Which of 13 crystals of 5 elements reaches a Young's modulus of 156.2 GPa, within 7.0 GPa? To answer this, I computed the Young's modulus of one candidate at a time with SevenNet-0 in SevenNet.

Table 1 lists the formation energy of each candidate, taken from earlier calculations.

| candidate | structure | formation energy (eV/atom) |
|---|---|---|
| SrLaTiAlO6 | F-43m | −3.246 |
| Al2Ga3InAs4N2 | Cm | −0.249 |
| BaSrHfTiO6 | Cm | −3.280 |
| Mg2Zn2SiSnO8 | C2/m | −2.070 |
| Zr2Hf2SiGe3O16 | P-4m2 | −2.718 |
| AlGa3Cd4As4S4 | R3m | −0.512 |
| Mg2Cd2SiSnO8 | Imm2 | −1.962 |
| La2C2BrN4Cl | P-1 | −1.287 |
| MgZnGa4N4F4 | F-43m | −1.061 |
| MgAlGa3CdO8 | R3m | −2.107 |
| MnFe3CoNiPt2 | Amm2 | −0.059 |
| Al3In3SbAs3P2 | P31m | −0.323 |
| LuSc3Al2Ga2O12 | R3 | −2.994 |

Earlier results for crystals of 5 elements show that those with a higher formation energy mostly have a lower Young's modulus. I used this trend to guide the choice of candidates.

I began with Al3In3SbAs3P2 and found a Young's modulus of 60.1 GPa.

That is too low. Moving to a lower formation energy, I calculated Mg2Cd2SiSnO8, whose formation energy is −1.962 eV/atom, and found 103.7 GPa.

Since the result is below the target, the next candidate was Zr2Hf2SiGe3O16, with a lower formation energy of −2.718 eV/atom. This gave 214.9 GPa.

Drawing a straight line through the two most recent points, I expect the target at a formation energy of roughly −2.319 eV/atom. I therefore calculated MgAlGa3CdO8, whose formation energy of −2.107 eV/atom is the closest left, and obtained 156.2 GPa.

This matches the target of 156.2 GPa within the tolerance, so the search ended here after four runs.